For Sb4Te3S3 (Immm), where does the density of states near the Fermi level hit 0.60 states/eV per atom, to within 0.01 states/eV per atom, as we vary the pressure? We find out with LDA in VASP. We're limited here, because the only settings available for a run are 0, 2, 4 and 8 GPa.

We start at 2 GPa, which gives 0.58 states/eV per atom. Too low, but one run alone doesn't show the direction, so we try 4 GPa next and get 0.55 states/eV per atom. Following a straight line through the last two results lands us near 0.7 GPa. Running at the closest setting, 0 GPa, we get 0.60 states/eV per atom. This lands close enough to 0.60 states/eV per atom, so we are done after three runs.